Which of 15 bismuth-doped crystals has a change in volume per atom of 1.6 %, within 0.1 %? The change in volume per atom is calculated for one candidate at a time with PBEsol in CP2K 2026.2.

For each candidate, the distance to the site's neighbours is already known from previous calculations. The table below shows these values.

\begin{tabular}{lrrr}
\hline
candidate & crystal structure & defect & mean distance to neighbours (Å) \\
\hline
SnPbTeS & R3m & Bi-doped, cell of 28 atoms & 3.166 \\
TiTeO & P3m1 & Bi-doped, cell of 27 atoms & 2.592 \\
GeSn2Te2Se & P3m1 & Bi-doped, cell of 24 atoms & 2.940 \\
Ge2TeS & Pm & Bi-doped, −1\% biaxial strain in the (001) plane, cell of 32 atoms & 2.929 \\
LiNbO3 & R3c & Bi-doped, cell of 40 atoms & 2.135 \\
GePbTeS & R3m & Bi-doped, cell of 28 atoms & 2.834 \\
SrLi2HfGe2 & P-62m & Bi-doped, cell of 36 atoms & 2.792 \\
As3P & R-3m & Bi-doped, cell of 32 atoms & 2.780 \\
CdSnAs2 & P-4m2 & Bi-doped, cell of 32 atoms & 2.904 \\
InCdSbTe & R3m & Bi-doped, cell of 28 atoms & 2.903 \\
Si2Ge3Sn & P3m1 & Bi-doped, cell of 24 atoms & 2.733 \\
KSnAs & P6\_3mc & Bi-doped, cell of 24 atoms & 2.833 \\
Cu2HgSnSe4 & I-42m & Bi-doped, cell of 40 atoms & 2.813 \\
VAg3Te4 & P-43m & Bi-doped, cell of 32 atoms & 2.778 \\
Sn3PbTe4 & Cmmm & Bi-doped, cell of 32 atoms & 3.183 \\
\hline
\end{tabular}

Among bismuth-doped crystals, a larger distance to the site's neighbours has in earlier results mostly gone together with a smaller change in volume per atom. The search draws on this tendency.

The search starts with Bi-doped GePbTeS. The result is −0.4 %. Since the value is too low, the next candidate should have a smaller distance to the site's neighbours. For Bi-doped TiTeO (2.592 Å), the result is 2.5 %. The last two results define a straight line. It reaches the target at a distance to the site's neighbours of roughly 2.667 Å, so Bi-doped Si2Ge3Sn, at 2.733 Å, is next. Its value is 3.4 %. The result for Bi-doped Si2Ge3Sn moved away from the target, against the rule of thumb. The distance to the site's neighbours is evidently not all that counts. The search continues. The next candidate, Bi-doped KSnAs, has a larger distance to the site's neighbours of 2.833 Å, since the last result was too high. It gives 1.6 %. This meets the target of 1.6 % within the tolerance. The crystal sought has been found after four runs.